Matching a set density of states near the Fermi level within a group of crystals of space group Imm2

A density of states near the Fermi level of 0.333 states/eV per atom, within 0.020 states/eV per atom, is sought among 14 crystals of space group Imm2. Candidates are calculated one after another with PBEsol in Quantum ESPRESSO. The following table shows the volume per atom for each candidate, taken from earlier calculations.

\begin{tabular}{lr}
\hline
candidate & volume per atom (Å³) \\
\hline
TiTaN2 & 10.070 \\
TiVMoN3 & 9.210 \\
SrCaRu2O6 & 11.607 \\
AlB2P2N & 11.489 \\
Ga2InSbP2 & 24.226 \\
WMo3N2 & 11.865 \\
AlInSbAs3 & 28.007 \\
In3AsN2 & 18.831 \\
ZrHf2Ti2N5 & 10.699 \\
Nb2CrCN2 & 10.026 \\
GeSn2Pb3 & 35.708 \\
CuAuSn2 & 20.423 \\
NbSi2Ge2C & 17.507 \\
NaTi2O4 & 12.010 \\
\hline
\end{tabular}

For crystals of space group Imm2, earlier results link a larger volume per atom with a lower density of states near the Fermi level in most cases. The choice of the next candidate followed this rule. The search begins with CuAuSn2, which gives 0.311 states/eV per atom. This falls short of the target. In3AsN2 is chosen next, since its volume per atom of 18.831 Å³ is smaller. The result is 0.098 states/eV per atom. Contrary to the rule of thumb, In3AsN2 gives a result further from the target. The volume per atom does not account for everything. The search continues. Since the result is too low, TiVMoN3, whose volume per atom is smaller at 9.210 Å³, was calculated next, giving 0.627 states/eV per atom. A straight line through the two latest results points to a volume per atom near 14.557 Å³. NaTi2O4 has a volume per atom of 12.010 Å³, the closest among those left. The result is 0.174 states/eV per atom. A straight line through the last two results puts the target at a volume per atom of about 11.027 Å³. Of the remaining candidates, ZrHf2Ti2N5 comes nearest, with 10.699 Å³. It gives 0.345 states/eV per atom. The crystal meets the condition. The search took five runs.